## Which of the films that contain gallium has the wanted ionisation energy

Among 10 films that contain gallium, I looked for one with an ionisation energy of 5.45 eV, within 0.08 eV. I calculated the ionisation energy with PBEsol in GPAW 26.7.0, one candidate at a time.

The table below lists the band gap of each candidate, taken from earlier calculations.

```
candidate         crystal structure    film  band gap (eV)
AlGa4InAs6(010)                  Cm   6.1 Å            0.2
GaIn3Sb2As2(010)                 Cm  11.0 Å            0.5
Ga2SbAs(11-20)                 P3m1   6.2 Å            0.5
AlGa4Bi5(100)                  Imm2   9.0 Å            0.2
SrAl2GaAs(11-20)               P3m1   4.2 Å            0.6
KGaF4(100)                    I-4m2   7.4 Å            5.0
AlGaInSb3(010)                   Cm  19.9 Å            0.6
Ga2AsP(11-20)                   R3m   8.0 Å            0.9
GaAgAsBr(010)                    Cc  12.5 Å            0.7
SrAlGaSe4(100)               P4/nbm  15.3 Å            1.9
```

I chose candidates using a trend from earlier results for films that contain gallium. Within this group, a larger band gap is mostly accompanied by a higher ionisation energy. The first candidate was SrAl2GaAs(11-20). Its ionisation energy came out as 3.96 eV. Too low. I picked SrAlGaSe4(100) next, with a larger band gap of 1.9 eV, and obtained 6.04 eV. To bring the value down, I turned to a crystal with a smaller band gap. That was Ga2AsP(11-20), at 0.9 eV, which gave 5.09 eV. After three runs, I stopped the search without a match. Judging from the results so far and the rule that guided the search, the wanted crystal should have a band gap between 0.9 eV and 1.9 eV, but none of the untried candidates lies in that range. The closest result was that of Ga2AsP(11-20), at 5.09 eV.